This workflow looks for the biaxial strain in the (010) plane that brings the in-plane stress of ZrHf3 (Pmm2) to -5.041 GPa, allowing a deviation of 0.500 GPa, and answers the question with PET-OMat-S calculations in UPET 0.3.1. Runs are possible only at the following settings: -2.4, -1.2, +1.2 and +2.4 %.

Starting at -1.2 %, the workflow obtains -2.463 GPa.
The latest result is too high. The next setting is taken from the side indicated by the fact that more stretching needs more tensile stress, so the search proceeds to -2.4 %, where the value is -5.020 GPa.
The value is close enough to the target, and the workflow ends the search at this point.